**Finding the strain along [100] under uniaxial stress at which Zn2SeS (Cm) reaches a target uniaxial stress**

The goal is a uniaxial stress of 0.405 GPa for Zn2SeS (Cm), within 0.080 GPa, by adjusting the strain along [100] under uniaxial stress. The runs below were done with PBEsol in VASP. Of all the settings one might want, only -1, -0.5, +0.5 and +1 % can actually be computed.

The first run, at −0.5 %, gives −0.421 GPa. So far the result is too low, and because more stretching needs more tensile stress, the search moves to +0.5 %. That run gives 0.422 GPa. This result is close enough to 0.405 GPa, and the search ends after two runs. Between the runs, an interpolation gives about +0.480 % as the setting for exactly 0.405 GPa.